The target was a band gap of 3.405 eV, within 0.100 eV. The candidates were 13 crystals of space group Cm. I calculated one at a time, with PBE in Quantum ESPRESSO. All crystal structures come from an earlier relaxation with PBEsol. These are the known mean atomic masses of the candidates:

| candidate | mean atomic mass (u) |
|---|---|
| Sc2AlInO6 | 33 |
| RuTeS | 87 |
| AlB3PN3 | 17 |
| Al2GaN3 | 28 |
| AlGa2N3 | 35 |
| MgPb3Se2S2 | 108 |
| YSc2InO6 | 39 |
| MgZn2CdO4 | 41 |
| Sc4AlGaIn2N8 | 39 |
| Ta3Nb3CN5 | 75 |
| ScAl4GaN6 | 26 |
| Sc4AlIn3N8 | 41 |
| Ni8Si5Ge3 | 52 |

Among crystals of space group Cm, a higher mean atomic mass mostly goes with a smaller band gap. That guides the choice here.

First up was Al2GaN3. The result was 3.285 eV. That is too low, so I picked a crystal with a lower mean atomic mass: ScAl4GaN6, at 26 u. It gave 3.435 eV. That matches 3.405 eV within the tolerance. This is the one. It took two runs.